Which of the 13 crystals that contain fluorine has a band gap within 0.20 eV of 4.11 eV? I calculated the candidates in turn with PBE+D3(BJ), using Quantum ESPRESSO.

The mean atomic mass of each candidate is already known and is listed below.

```
candidate          mean atomic mass (u)
CaZnF4 (Cmmm)                     30.24
InBiNF (P3m1)                     89.20
BiTeF (P6_3mc)                   118.53
HgSnF6 (P4/mmm)                   54.16
Au4PF (P-43m)                    139.64
AuBiPF (P3m1)                    113.98
TeF4 (P2_12_12_1)                 40.72
SF4 (P2_12_12_1)                  21.61
AuBiH2F2 (R3m)                    74.33
CuAuO4F2 (C2)                     45.31
HgIF (P-4m2)                     115.50
SeF4 (P2_12_12_1)                 30.99
InCuNF (R3m)                      52.84
```

Earlier results for crystals that contain fluorine show that those with a higher mean atomic mass mostly have a smaller band gap, and this is used to guide the choice of candidates.

The first candidate is SF4, with a calculated band gap of 4.61 eV.

The value is too high. Moving to a higher mean atomic mass, the next candidate was CaZnF4, with 30.24 u, and it gave 5.00 eV.

The rule of thumb failed for CaZnF4, whose result lies further from the target. Clearly the mean atomic mass is not the only influence. Since the result is above the target, I chose a crystal with a higher mean atomic mass, namely CuAuO4F2 (45.31 u), which gave 0.50 eV.

A linear estimate from the last two points places the target near a mean atomic mass of 33.22 u. The closest remaining candidate is SeF4, at 30.99 u, which yielded 4.08 eV.

That matches the target of 4.11 eV, so this crystal is the one looked for.